**A crystal with a set density of states near the Fermi level, sought among crystals of space group R-3m**

We look among 8 crystals of space group R-3m for one with a density of states near the Fermi level of 0.519 states/eV per atom, within 0.008 states/eV per atom. The candidates are calculated one after the other with rVV10, using VASP. All structures had first been relaxed with PBE, and the calculations were then done on them.

For each candidate we already know the mean atomic mass, as listed below.

| candidate | mean atomic mass (u) |
|---|---|
| Hf3TaN4 | 96.56 |
| Hf3RuN4 | 86.57 |
| MoB2 | 39.19 |
| HgSbSe2 | 120.07 |
| HgSbS2 | 96.62 |
| HgSbO2 | 88.59 |
| Hf3NbN4 | 85.55 |
| Hf3TiN4 | 79.92 |

Within crystals of space group R-3m, earlier calculations suggest that a higher mean atomic mass usually comes with a higher density of states near the Fermi level. That tendency guides which candidate is tried next.

1. First, Hf3TaN4 is calculated, giving 0.349 states/eV per atom.
2. That is too low, so the next candidate is a crystal with a higher mean atomic mass: HgSbSe2, whose mean atomic mass is 120.07 u. It gives 0.516 states/eV per atom.

That matches the target, 0.519 states/eV per atom, and the search ends here.